This search concerns AlGaBi2 (P-4m2): which strain along [001] under uniaxial stress brings its density to 6.406 g/cm³, within 0.004 g/cm³? Each run is a calculation with PBE in GPAW 26.7.0. Runs may be made at -2, -1, 0, +1 and +2 %. No other settings are possible.

The search begins at -2 %, with a result of 6.459 g/cm³.
The value obtained is too high. Physically, stretching a crystal usually lowers its density. The search accordingly proceeds to -1 %, with a result of 6.437 g/cm³.
By a linear estimate from the last two runs, the target lies near +0.4 %. The closest available setting, 0 %, gives 6.415 g/cm³.
The last step did not go far enough. Continuing to +1 % gives 6.394 g/cm³.
The settings 0 % and +1 % are adjacent, and the target, 6.406 g/cm³, falls between their results. Neither lies within the tolerance, so the search ends without a match. The nearest result is that of 0 %, 6.415 g/cm³. Linear interpolation places the target at about +0.4 %.